The question is which of 11 crystals that contain cadmium has a minimum optical phonon frequency of 50 cm⁻¹, within 2 cm⁻¹. The minimum optical phonon frequency is calculated with r2SCAN in the unnamed plane-wave code, one candidate at a time. The mean atomic mass of each candidate, known in advance, is listed here.

| candidate | mean atomic mass (u) |
|---|---|
| CdAg2SiTe4 (I-42m) | 108.3 |
| Zn3CdTe3Se (P3m1) | 96.3 |
| Cd2SiO4 (I4/mmm) | 45.3 |
| ZnCdHgTe3 (P3m1) | 126.9 |
| CdSnAsP (I2_12_12_1) | 84.3 |
| Mg2ZnCdO4 (P3m1) | 36.3 |
| HfCdN2 (P3m1) | 79.7 |
| CdPbTeSe (P3m1) | 131.5 |
| ZnCd3HgS5 (Cm) | 76.3 |
| MgCdPb2Sb4 (I-4) | 129.8 |
| MgCd2Se3 (Cc) | 81.0 |

What helps in picking candidates is that, for crystals that contain cadmium, earlier results mostly pair a higher mean atomic mass with a lower minimum optical phonon frequency.

For HfCdN2, the first one tried, the minimum optical phonon frequency is 64 cm⁻¹.

That is too high, so the next candidate should have a higher mean atomic mass: Zn3CdTe3Se, with 96.3 u. It gives 29 cm⁻¹.

Drawing a straight line through the last two points, the target sits near a mean atomic mass of 86.3 u. The closest remaining crystal is CdSnAsP, at 84.3 u, which gives 51 cm⁻¹.

So this crystal is the one, found after three runs.